Finding the biaxial strain in the (001) plane that gives SiGeO4 (Cmmm) the wanted density

At what biaxial strain in the (001) plane does the density of SiGeO4 (Cmmm) come to 5.21 g/cm³, to within 0.01 g/cm³? I looked for it with PET-OMat-S, run in UPET. The settings available to me are -2, -1, 0, +1 and +2 %, and nothing in between.

I started at 0 %. That gives 5.14 g/cm³. Right now the value is too low. Since stretching a crystal usually lowers its density, I moved to -1 %. The value there is 5.21 g/cm³. This is close enough to 5.21 g/cm³. The search ends after two runs.